### Adjusting share of Zr replaced by Sn to reach a chosen mean nearest-neighbour distance in Zr3GeO8 (I-42m)

The task was to determine at which share of Zr replaced by Sn Zr3GeO8 (I-42m) has a mean nearest-neighbour distance of 1.8931 Å to within 0.0030 Å. I answered it with rigid-ion Morse runs in LAMMPS. I can only run calculations at the following settings: 0, 33.3, 66.7 and 100 %.

At 0 %, the first result was 1.9498 Å. I started at the end of the available range and got a value that was too high. That leaves only the settings on one side, and I continued with 66.7 %, which gave 1.9060 Å.

The linear estimate from the two latest runs is 86 %. Taking the nearest setting, 100 %, I obtained 1.8925 Å. With 1.8925 Å at 100 %, the target of 1.8931 Å is met after three runs.